We searched among 8 crystals that contain magnesium for one with a mean nearest-neighbour distance of 2.378 Å, within 0.030 Å, calculating the mean nearest-neighbour distance with PET-OMat-S in UPET 0.3.1 for one candidate at a time. Each candidate's mean atomic mass was known beforehand and is given in the table below.

| candidate | mean atomic mass (u) |
|---|---|
| MgCdO2 (P4/mmm) | 42.18 |
| Mg3Te2S (P-3m1) | 60.03 |
| YMgAuPb (F-43m) | 129.35 |
| MgZn5S6 (P3m1) | 45.30 |
| Mg4Se3S (R3m) | 45.77 |
| MgC2 (rutile) | 16.11 |
| CaMgGe (half-Heusler) | 45.67 |
| MgSc2C2 (P-3m1) | 27.65 |

Since earlier results for crystals that contain magnesium show that a larger mean nearest-neighbour distance is mostly found where the mean atomic mass is higher, the search was directed accordingly. We began with Mg3Te2S, for which the calculation yields 2.840 Å. The value exceeds the target, and we therefore selected MgSc2C2, whose mean atomic mass of 27.65 u is lower. Its calculation gives 2.357 Å. With agreement within the tolerance, this crystal is the one sought, found after two runs.